The aim was to find the strain along [100] under uniaxial stress for which HfTiSi2S8 (I-4m2) has a mean nearest-neighbour distance of 2.1932 Å, to a tolerance of 0.0008 Å. Calculations were carried out with PET-MAD-S 1.6 in UPET 0.3.1. Runs are available at -2.25, -1.5, -0.75 and 0 % and at no other settings.

We began at 0 %, which yielded 2.1956 Å. The current result was too high, and given that stretching a crystal usually moves its atoms apart, the appropriate next setting was -1.5 %. This run returned 2.1871 Å. From a linear estimate through the last two runs, the target should be reached at roughly -0.42 %. At -0.75 %, the closest accessible setting, the value was 2.1914 Å. Although the target of 2.1932 Å is bracketed by the results for -0.75 % and 0 %, two neighbouring settings, neither lies within the tolerance, so the search stops without a match. The closest result is 2.1914 Å, obtained with -0.75 %. Interpolating linearly, the target would be reached at roughly -0.43 %.